# Setting the strain along [1-100] under uniaxial stress for a target volume per atom in Si5Ge2SnC4 (P3m1)

Which strain along [1-100] under uniaxial stress brings the volume per atom of Si5Ge2SnC4 (P3m1) to 14.641 Å³, give or take 0.020 Å³? Runs with PET-OMat-S in UPET settle it. The available runs cover -2.4, -1.2, 0, +1.2 and +2.4 % and nothing in between.

At 0 %, the first calculation yields 14.541 Å³.

The value so far is too low. Since stretching a crystal usually gives it more volume, the next setting to try is +1.2 %, which gives 14.640 Å³.

This result falls inside the tolerance, and the search stops here.